### Locating, among crystals that contain silicon, a crystal of given maximum zone-centre phonon frequency without LO shift

Among 11 crystals that contain silicon, I looked for one with a maximum zone-centre phonon frequency without LO shift of 820.10 cm⁻¹ within 20.00 cm⁻¹, calculating the maximum zone-centre phonon frequency without LO shift with MACE-MPA-0 in MACE for one candidate at a time.

The following table gives the previously calculated volume per atom for each candidate.

```
candidate      structure  volume per atom (Å³)
CoSi2           fluorite                12.966
HfCo6Si3Ge3        P-6m2                12.649
La2AuPdSi4          Amm2                20.518
NiPtIr2Si4            Pm                14.154
Si4SnC5              R3m                11.630
SiO2              rutile                 8.122
Pd2SiGe           Pmn2_1                15.523
MoSiGe            Pmn2_1                15.114
Ni2PdPt3Si3         Amm2                13.810
NiPdSi2           P2_1/m                13.390
Li4Zr2SiGeO10      P-4m2                11.604
```

The choice of candidates was guided by earlier results for crystals that contain silicon, in which a larger volume per atom was mostly accompanied by a lower maximum zone-centre phonon frequency without LO shift.

My first calculation was for Ni2PdPt3Si3, giving 411.71 cm⁻¹. The result lies below the target, which calls for a smaller volume per atom. I took SiO2, at 8.122 Å³, and its calculation gave 923.85 cm⁻¹. This is too high, so I turned to a crystal with a larger volume per atom: Li4Zr2SiGeO10, whose volume per atom is 11.604 Å³. It gave 884.53 cm⁻¹. The result lies above the target, which calls for a larger volume per atom. I took HfCo6Si3Ge3, at 12.649 Å³, and its calculation gave 405.45 cm⁻¹. A linear estimate from the last two results places the target near a volume per atom of 11.745 Å³. The nearest remaining candidate is Si4SnC5, with 11.630 Å³, which gave 821.59 cm⁻¹. The crystal thus meets the criterion, and the search was complete after five runs.